## The elastic constant C33 of crystals that contain cadmium: locating a target value

We have 13 crystals that contain cadmium. We look for one with an elastic constant C33 of 97.2 GPa, within 4.0 GPa. Each candidate is calculated separately with PET-OMAD-S, using UPET.

Earlier calculations give the volume per atom of each candidate. They are listed below.

```
candidate     structure  volume per atom (Å³)
Sc2CdSe4            I-4                28.794
Cd3Sn3B2C2        P-6m2                17.486
SrCd2As2          P-3m1                25.034
Li2CdGe2Sn          R3m                20.838
ScCdPS              R3m                24.947
MgCd3Te2S2          R3m                28.812
K4CdAs2            R-3m                37.416
CdHgSeS            P3m1                26.698
ZnBe2Cd3Se5S       P3m1                22.665
Cd2Pb3Te2S3         R3m                26.016
Cd3Hg3SeS5         P3m1                25.582
Mg2Cd6Se5S3         R3m                20.818
Be5CdSe6           P3m1                18.533
```

Among crystals that contain cadmium, a larger volume per atom mostly goes with a lower elastic constant C33. This is known from earlier results, and it guides our choice. The search begins with MgCd3Te2S2, which gives 77.2 GPa. This is too low. So we pick a crystal with a smaller volume per atom: Cd2Pb3Te2S3, with 26.016 Å³. It gives 76.2 GPa. For Cd2Pb3Te2S3 the value moved the wrong way. The rule of thumb fails here. The volume per atom alone does not decide the result. We continue. We are too low. A crystal with a smaller volume per atom should help. ZnBe2Cd3Se5S has 22.665 Å³ and gives 135.2 GPa. Fit a straight line to the last two results. The target then lies at a volume per atom of roughly 24.823 Å³. So we take ScCdPS, whose volume per atom is 24.947 Å³. It gives 99.0 GPa. The search ends here, since this crystal is the one we looked for.